Setting the band gap of GaS (single layer) through the biaxial strain in its plane

The band gap of GaS (single layer) is to be brought to 2.22 eV, within 0.05 eV. The required biaxial strain in its plane is found by runs with LAK, done in VASP. Relaxation of the structures was done beforehand, with PBE. No settings other than 0, +1.5, +3 and +4.5 % can be used for the runs.

First, 0 % is tried. It gives 3.11 eV. Too high a value was returned by the first run. That run had been made at an extreme setting. For this reason the remaining candidates all lie on one side, and +3 % is taken next. The result is 2.55 eV. A straight line through the last two runs reaches the target at about +4.8 %. The nearest available setting is +4.5 %. It gives 2.20 eV. The tolerance is met, so no further runs are needed.